Which of 12 films with (010) faces has an electron affinity of 3.96 eV, within 0.08 eV? We calculate the electron affinity for one candidate at a time, with HSE06 in VASP. Before these calculations, all structures had been relaxed with PBEsol.

For each candidate, the band gap from earlier calculations is listed below.

| candidate | crystal structure | film | band gap (eV) |
|---|---|---|---|
| Ge5Te2Se2S(010) | Cm | 4.0 Å | 1.4 |
| AlGa2Sb2As(010) | Imm2 | 6.4 Å | 0.5 |
| Si4GeSn(010) | Cm | 4.0 Å, H-capped | 2.8 |
| CsPbI3(010) | Pnma | 9.5 Å | 3.5 |
| TiSiN2O(010) | Cc | 8.7 Å | 3.0 |
| Ga2InSb2P(010) | Imm2 | 8.6 Å | 0.8 |
| HfTiO4(010) | P2_12_12 | 10.1 Å | 4.4 |
| NaBS2(010) | P2_1/c | 8.2 Å | 3.3 |
| Zn3Hg2SeS4(010) | Imm2 | 4.0 Å | 2.4 |
| AlInO3(010) | Cc | 12.1 Å | 3.7 |
| CaAgSb(010) | Pnma | 6.8 Å | 0.9 |
| CdPdO3(010) | Cc | 21.3 Å | 0.2 |

In earlier results for films with (010) faces, the electron affinity is mostly smaller where the band gap is larger. This is used to pick candidates.

The first calculation, for CaAgSb(010), gives 3.54 eV. The result is below the target, so the next candidate has a smaller band gap. CdPdO3(010), at 0.2 eV, gives 6.87 eV. A straight line through the last two results puts the target at a band gap of about 0.8 eV. Of the remaining candidates, Ga2InSb2P(010) comes nearest (0.8 eV) and gives 3.99 eV. With the target, 3.96 eV, met, this is the crystal sought. The search ends after three runs.